For TaNbSi2 (R-3m), the density depends on the pressure. The aim is to find the setting that gives 8.26 g/cm³ within a tolerance of 0.03 g/cm³, and r2SCAN calculations in GPAW 26.7.0 are used for this. Calculations can be carried out at the following settings only: 0, 4, 8 and 12 GPa.

A first run is made at 0 GPa, and a value of 8.08 g/cm³ is obtained. It is known that pressure raises the density. With the current value too low, the setting is therefore moved to 8 GPa, and 8.46 g/cm³ is obtained. A straight-line estimate from the last two runs gives approximately 3.8 GPa. The nearest possible setting, 4 GPa, is taken, and a value of 8.28 g/cm³ results. The required value, 8.26 g/cm³, is reproduced within the tolerance, and the search is concluded.